Using VASP 6.6.1 with PBEsol, I determine at which pressure the lattice parameter a of AlIn2SbAs2 (P3m1) is 4.1924 Å, to within 0.0080 Å. The set of settings I can compute is fixed to 0, 2, 4 and 6 GPa, and no other setting can be checked.

At 0 GPa, the first calculation yields 4.3108 Å. The last run left the value too high. Given that pressure usually shortens the lattice parameters, the next setting should be 2 GPa. With it I get 4.2604 Å. From a straight line through the last two results, I expect the target near 4.7 GPa. At 4 GPa, the nearest setting I can use, the result is 4.2167 Å. Drawing a straight line through the last two runs puts the target at roughly 5.1 GPa. I take 6 GPa, the nearest available, and get 4.1783 Å. No available setting meets the tolerance. The target of 4.1924 Å lies between the results for 4 GPa and 6 GPa, which are neighbouring settings, but neither result is close enough. The closer of the two is 6 GPa, at 4.1783 Å. A straight line between the two results reaches 4.1924 Å at about 5.3 GPa.